What biaxial strain in the (0001) plane gives SiO2 (P6_422) a maximum zone-centre phonon frequency without LO shift of 582.9 cm⁻¹, within 2.0 cm⁻¹? Vashishta calculations in LAMMPS provide the answer. The choice is limited to -1.6, -0.8, 0, +0.8 and +1.6 %, since runs are possible only there.

Starting at 0 %, the value is 591.5 cm⁻¹. The result lies above the target, and one run cannot tell which way to move. Trying −0.8 % gives 605.1 cm⁻¹.

A linear estimate from the last two runs puts the target near +0.51 %. The closest available setting is +0.8 %, which gives 581.7 cm⁻¹. That lies close enough to the target of 582.9 cm⁻¹, and the search stops here.